### Selecting among films that contain silicon by minimum direct gap

Among 11 films that contain silicon, we look for one with a minimum direct gap of 0.86 eV, to within 0.04 eV. Candidates are calculated one after another with r2SCAN in VASP 6.6.1. Previous calculations supply the mean nearest-neighbour distance for all candidates. They are collected in the following table.

\begin{tabular}{lrrr}
\hline
candidate & crystal structure & film & mean nearest-neighbour distance (Å) \\
\hline
SiGeO4(110) & C222\_1 & 14.9 Å & 1.638 \\
HfSi2C3(110) & Cmc2\_1 & 9.9 Å & 1.891 \\
ZnSiN2(11-20) & P3m1 & 4.6 Å & 1.748 \\
MgSiN2(11-20) & R-3m & 4.2 Å & 1.883 \\
CdSiSbN(11-20) & P3m1 & 9.8 Å & 2.030 \\
ZrSiC2(10-10) & P6\_3mc & 5.7 Å & 1.899 \\
ZnSiP2(110) & I-42d & 5.7 Å & 2.225 \\
TiSiO4(010) & Cmmm & 15.7 Å & 1.815 \\
SiN2(110) & Pa-3 & 4.7 Å & 1.576 \\
SiC(100) & C2/m & 19.9 Å & 1.740 \\
Si2Ge2SnC(11-20) & P3m1 & 7.6 Å & 2.161 \\
\hline
\end{tabular}

Among films that contain silicon, a larger mean nearest-neighbour distance mostly goes with a smaller minimum direct gap, as earlier results show. The search uses this to pick candidates.

1. The first candidate is ZrSiC2(10-10), with a minimum direct gap of 0.54 eV.
2. This is too low, so the next candidate has a smaller mean nearest-neighbour distance: MgSiN2(11-20), at 1.883 Å. It gives 0.86 eV.

The match is within the tolerance, so the search over crystals is complete.